At what pressure does the lattice parameter a of ZnSnO3 (R32) reach 5.2549 Å, to within 0.0030 Å? This question is addressed here by calculations with PBEsol in VASP 6.6.1. The set of settings at which calculations were possible is limited to 0, 2.5, 5 and 7.5 GPa.

The starting point is 0 GPa, for which the calculation returns 5.2775 Å. Given that the present result is too high, and given that pressure usually shortens the lattice parameters, the appropriate next setting is 5 GPa. It gives 5.2370 Å.

Drawing a straight line through the two most recent results suggests about 2.8 GPa. The run is therefore made at 2.5 GPa, the nearest available setting, and yields 5.2565 Å. The target is thus reached within the tolerance, and the search ends here.

The complete sequence of runs is given in the table that follows, beginning with the earliest.

| pressure (GPa) | a (Å) |
|---|---|
| 0 | 5.2775 |
| 5 | 5.2370 |
| 2.5 | 5.2565 |